At which biaxial strain in the (10-10) plane does the maximum zone-centre phonon frequency without LO shift of Mg (hcp) equal 276 cm⁻¹, within 2 cm⁻¹? Calculations with PBEsol in GPAW settle it. The search is limited to -1.5, 0, +1.5 and +3 %. Runs cannot be made at any other setting.

First run: at +1.5 %, the value is 249 cm⁻¹. The result lies below the target. A second setting is needed to see the trend. At -1.5 %, the value is 276 cm⁻¹. That is close enough to 276 cm⁻¹. No further runs are needed.